This section looks for a crystal among 8 crystals of space group C2/m whose density is 4.58 g/cm³, give or take 0.40 g/cm³. Candidates are calculated one by one with PBE in VASP. For guidance, the table below gives the known mean atomic mass of every candidate.

```json
[
  {"candidate": "Ca4ScNbSe8", "mean atomic mass (u)": 66},
  {"candidate": "CoNiRuGe6", "mean atomic mass (u)": 73},
  {"candidate": "Ta3WC4", "mean atomic mass (u)": 97},
  {"candidate": "Cu5Pd", "mean atomic mass (u)": 71},
  {"candidate": "SrRuO3", "mean atomic mass (u)": 47},
  {"candidate": "MnSbSe2I", "mean atomic mass (u)": 92},
  {"candidate": "TiV2CrO8", "mean atomic mass (u)": 27},
  {"candidate": "NbW4", "mean atomic mass (u)": 166}
]
```

The choice is guided by earlier results for crystals of space group C2/m: those whose mean atomic mass is higher mostly have a density that is higher.

Starting with Cu5Pd, the calculation gives 9.28 g/cm³. The last result is too high, which points to a crystal with a lower mean atomic mass. For TiV2CrO8, with 27 u, we get 3.75 g/cm³. A straight line through the last two results puts the target at a mean atomic mass of about 34 u. Of the remaining candidates, SrRuO3 (47 u) comes closest, and it gives 5.98 g/cm³. The search ended without a match. Going by the results so far and the rule that guided the search, the wanted crystal should have a mean atomic mass between 27 u and 47 u, but none of the untried candidates falls in that range. The closest result was that of TiV2CrO8, at 3.75 g/cm³.